Here the question is at what biaxial strain in the (10-10) plane the volume per atom of GaInSb2 (P3m1) comes to 31.594 Å³ within 0.060 Å³, and it is answered by PBEsol calculations run in VASP. Runs are restricted to -3, -2, -1 and 0 %.

The first run, at −1 %, gives 31.163 Å³.

The value obtained so far is too low. Since stretching a crystal usually gives it more volume, the next run uses 0 %, which gives 31.577 Å³. That is close enough to 31.594 Å³, and the search concludes after two runs.